The target is a density of 6.73 g/cm³ for WMo3Se4S4 (P3m1), within 0.02 g/cm³. I varied the biaxial strain in the (0001) plane and calculated each setting with PBE+D3(BJ) in VASP. Any run would have to use one of -2, -1, 0, +1 and +2 %.

The first run, at 0 %, gives 6.86 g/cm³.

Right now the value is too high. Since stretching a crystal usually lowers its density, I moved to +1 %. The value there is 6.74 g/cm³. This hits the target: +1 % gives 6.74 g/cm³.